Here there are 10 crystals that contain carbon, and the goal is the one whose Fermi velocity comes to 2.2 ×10⁵ m/s, within 0.2 ×10⁵ m/s. Each candidate is calculated separately with PBEsol, using CP2K. Before any of this, the structures had been relaxed with a different method, r2SCAN. The table below gives the mean atomic mass, which we already have for each candidate.

```
candidate    structure  mean atomic mass (u)
TaMoC2           P-6m2                 75.23
TaW2C             R-3m                140.16
ZrTaSiC            R3m                 78.07
HfTiSiC            R3m                 66.61
Nb2C         CdI2 type                 65.94
V2C          CdI2 type                 37.96
Ta2C         CdI2 type                124.64
HfTaC2            R-3m                 95.87
TaMoSiC            R3m                 79.25
TaC        zinc blende                 96.48
```

What guides the choice is a trend in earlier results for crystals that contain carbon: where the mean atomic mass is higher, the Fermi velocity is mostly higher too.

The first candidate is TaMoC2, with a Fermi velocity of 3.6 ×10⁵ m/s. The result is too high, so a crystal with a lower mean atomic mass comes next: V2C, with a mean atomic mass of 37.96 u. It gives 2.2 ×10⁵ m/s. So this is the crystal we were looking for.